We want the biaxial strain in the (001) plane at which TiSi (Cmmm) has a volume per atom of 14.50 Å³, give or take 0.02 Å³. The runs below use r2SCAN in the unnamed code. For this one, runs can be done at 0, +0.75, +1.5 and +2.25 % and nowhere in between.

A first calculation at 0 % comes out at 14.37 Å³. The value so far is too low. Since stretching a crystal usually gives it more volume, the next setting to try is +0.75 %, and that gives 14.51 Å³. The result is within the tolerance around the target, which ends the search after two runs. Between the runs, 14.50 Å³ itself would be hit at around +0.696 %.